The search covers 13 crystals of space group P3m1. The goal is a minimum direct gap within 0.09 eV of 2.42 eV, computed with PBE in ABINIT 10.8.3 for one candidate after another. Earlier calculations give the formation energy of each candidate:

\begin{tabular}{lr}
\hline
candidate & formation energy (eV/atom) \\
\hline
CdPbTe2 & -0.3279 \\
ScBN2 & -0.6942 \\
AlIn3N4 & -0.1840 \\
AlGa4InN6 & -0.4736 \\
Ga2InB3N6 & -0.1699 \\
ScAlGa2N4 & -0.9484 \\
Mg4SiGeO8 & -2.4953 \\
AlGaSbAs & -0.2556 \\
AlGa2P3 & -0.5013 \\
Al3Ga5N8 & -0.8088 \\
Na3Li3As2 & -0.4928 \\
YScInN3 & -1.0708 \\
ZnSiN2 & -0.4541 \\
\hline
\end{tabular}

The choice follows a trend from earlier results for crystals of space group P3m1: where the formation energy is higher, the minimum direct gap is mostly smaller.

We begin with AlGa2P3. Its minimum direct gap comes out as 1.76 eV.

The result lies below the target. A crystal with a lower formation energy comes next, Al3Ga5N8 (-0.8088 eV/atom), and gives 2.34 eV.

That matches the target of 2.42 eV, and the search among the crystals stops here.